## Search for the biaxial strain in the (010) plane that sets the in-plane stress of ZrCo5RuGe6 (Cmm2)

At what biaxial strain in the (010) plane does the in-plane stress of ZrCo5RuGe6 (Cmm2) reach -13.3 GPa, within 1.0 GPa? Calculations with MACE-MPA-0 in MACE 0.3.16 are used to answer this. The available settings are limited to -3, -1.5, +1.5 and +3 %.

The first run, at +1.5 %, gives 4.7 GPa. So far the value is too high. The next setting, -3 %, is chosen on the side indicated by the fact that more stretching needs more tensile stress, and it gives -13.0 GPa. This meets the target of -13.3 GPa within the tolerance, and no further runs are needed.